Runs with PET-MAD-S 1.6 in UPET are used to find the biaxial strain in the (11-20) plane at which SiC (P3m1) has a density of 3.113 g/cm³, to within 0.010 g/cm³. Calculations are available only at the following settings: -2, -1, 0, +1 and +2 %.

The search begins at 0 %, which gives 3.215 g/cm³.

The next run uses +2 % and gives 3.110 g/cm³. This choice follows from the value so far being too high, since stretching a crystal usually lowers its density.

The run at +2 % gives 3.110 g/cm³, which lies within the tolerance. The search ends here, after two runs.

Interpolated between the runs, the setting for exactly 3.113 g/cm³ is about +1.94 %.